# Which of the crystals that contain aluminium has the wanted minimum direct gap

Using PBE+D4 in CP2K, we calculate the minimum direct gap of 9 crystals that contain aluminium one by one until we find a minimum direct gap of 0.79 eV within 0.05 eV.

The table below lists the formation energy for each candidate, taken from earlier calculations.

| candidate | structure | formation energy (eV/atom) |
|---|---|---|
| Al3SbP2 | P3m1 | -0.36 |
| Al3SbAs2 | Cm | -0.27 |
| RbLaAl2As2 | Pm | -0.39 |
| Al3SbAs2 | I-4m2 | -0.28 |
| AlGaSbP | R3m | -0.22 |
| Al2SeS | P-6m2 | -0.81 |
| Al2GaInN4 | Pm | -0.89 |
| Al2AsP | P-4m2 | -0.51 |
| AlGa2In3N6 | P31m | -0.36 |

In earlier work on crystals that contain aluminium, crystals with a higher formation energy mostly had a smaller minimum direct gap. We rely on this trend, within crystals that contain aluminium, to pick the next candidate. Starting with AlGaSbP, we find a minimum direct gap of 0.39 eV. With the value too low, the next choice is Al3SbP2, which has a lower formation energy of -0.36 eV/atom and gives 0.78 eV. That makes it the crystal we set out to find.